Here we search 11 crystals that contain rubidium for a volume per atom of 18.97 Å³. The tolerance is 0.30 Å³. We calculate one candidate after the other with PBE+U in VASP. The mean atomic mass is already known for every candidate. Here it is:

\begin{tabular}{lrr}
\hline
candidate & structure & mean atomic mass (u) \\
\hline
Rb3MnAgO4 & C2/c & 53.69 \\
RbK2VO4 & P-1 & 34.83 \\
Rb2FeAs2O7 & Cc & 40.72 \\
RbGdZnF6 & P2\_1/m & 46.90 \\
Cs4Rb2V2O7 & P2\_1/c & 61.10 \\
RbFeB3O6 & P-1 & 24.52 \\
RbKVF6 & P2\_1 & 32.17 \\
Rb3Fe2O4 & Fdd2 & 48.01 \\
Rb2NiSi2O6 & C222\_1 & 34.71 \\
RbK3V2O6 & P6\_3/mcm & 33.39 \\
Rb2Ni3PbF12 & R-3m & 43.46 \\
\hline
\end{tabular}

Earlier results give us a rule of thumb for crystals that contain rubidium. When the mean atomic mass is higher, the volume per atom is mostly larger too. This guides which candidate we try.

Our first calculation is for RbK3V2O6. It gives 14.64 Å³. This is too low, so we go to a crystal with a higher mean atomic mass. That is Rb3Fe2O4, with 48.01 u. Its result is 18.34 Å³. Draw a straight line through the last two results. It reaches the target near a mean atomic mass of 50.50 u. The closest remaining candidate is Rb3MnAgO4 (53.69 u), and it gives 21.54 Å³. So far the results point to a window. The wanted crystal should have its mean atomic mass between 48.01 u and 53.69 u. That follows from the data and from the rule we searched by. But no untried candidate sits in that window, so the search closes empty. Closest so far: Rb3Fe2O4, with 18.34 Å³.